## Setting the strain along [0001] under uniaxial stress for a target minimum direct gap in SiC (wurtzite)

We look for the strain along [0001] under uniaxial stress that gives SiC (wurtzite) a minimum direct gap of 4.025 eV, within 0.020 eV, using revPBE calculations in GPAW. The available runs cover -2.4, -1.2, 0, +1.2 and +2.4 % and nothing in between.

The search opens at 0 %, where the result is 3.933 eV. That is too low, and a single run does not show which way to go, so a second run follows at +1.2 %. It gives 4.013 eV. This lies close enough to the target to end the search.